### Screening crystals of three elements for a target volume per atom

The task is to find, among 12 crystals of three elements, a crystal whose volume per atom is 25.856 Å³ to within 0.600 Å³. The volume per atom is computed with r2SCAN+D3(BJ) in VASP, one crystal after another. The following table gives the known mean atomic mass of each candidate.

| candidate | structure | mean atomic mass (u) |
|---|---|---|
| ScAlSe3 | P3m1 | 61.77 |
| SrSnO3 | I4/mcm | 50.87 |
| CsAuO | Cmcm | 115.29 |
| Ge3Bi2O9 | P6_3/m | 55.70 |
| Hf2NbTe6 | P-31c | 135.05 |
| Lu2SeO2 | P-3m1 | 92.18 |
| SnSeS | P2_1/m | 76.58 |
| TiBr2Cl2 | C2 | 55.71 |
| Zr3SiS8 | P-3m1 | 46.52 |
| LiBeAs | P4/nmm | 30.29 |
| ZrTiTe4 | P2/m | 108.25 |
| SrBi2S6 | P-31m | 77.55 |

For crystals of three elements, earlier results suggest a simple rule: a higher mean atomic mass usually means a larger volume per atom. We let this rule steer the search.

The first candidate is ZrTiTe4, and its volume per atom comes out as 28.797 Å³. The value exceeds the target. Next is SrBi2S6, with a lower mean atomic mass, namely 77.55 u. The calculation gives 27.579 Å³. From the last two results, a linear estimate gives a mean atomic mass of about 34.12 u. Among the crystals not yet calculated, LiBeAs is closest with 30.29 u. Its result is 14.003 Å³. Drawing a straight line through the last two results, we expect the target at a mean atomic mass of roughly 71.55 u. We take SnSeS (76.58 u) and obtain 24.704 Å³. The search ends here without a match. From the results so far and the rule we used to guide the search, the crystal we want should have a mean atomic mass between 76.58 u and 77.55 u, but none of the untried candidates falls in that range. The closest result was that of SnSeS, at 24.704 Å³.